Finding the biaxial strain in the (001) plane that gives BiSb6AsSe12 (Pm) a chosen volume per atom

At what biaxial strain in the (001) plane does the volume per atom of BiSb6AsSe12 (Pm) reach 25.857 Å³, to within 0.020 Å³? We answer this with calculations using PBE+D3(BJ) in VASP 6.6.1. Only the settings -1, -0.5, 0, +0.5 and +1 % are open to calculation, and no values in between can be tried.

Our first calculation is made at 0 %. It gives 26.027 Å³.

So far the value is too high. Physics gives a clear hint here: stretching a crystal usually gives it more volume. Following that hint, we move to -1 % and obtain 25.780 Å³.

The last two points, joined by a straight line, reach the target at about -0.69 %. At -0.5 %, the nearest setting, the result is 25.902 Å³.

Here the search cannot succeed. The target of 25.857 Å³ falls between the results for the adjacent settings -1 % and -0.5 %, and neither is within the tolerance. The nearer result belongs to -0.5 % and is 25.902 Å³. A straight-line estimate puts the target at about -0.68 %.